For CdTe (zinc blende), the strain along [110] under uniaxial stress is sought that brings the volume per atom to 36.923 Å³, within 0.030 Å³, using PBE calculations in CP2K. No setting other than -2.4, -1.2, 0, +1.2 and +2.4 % can be run.

At 0 %, the first run yields 36.792 Å³.

The value so far is too low. Since stretching a crystal usually gives it more volume, the next run uses +2.4 %, which gives 37.083 Å³.

A straight line through the last two runs reaches the target at about +1.1 %. The nearest available setting, +1.2 %, gives 36.942 Å³.

The result lies close enough to 36.923 Å³, within the tolerance, and the search is complete.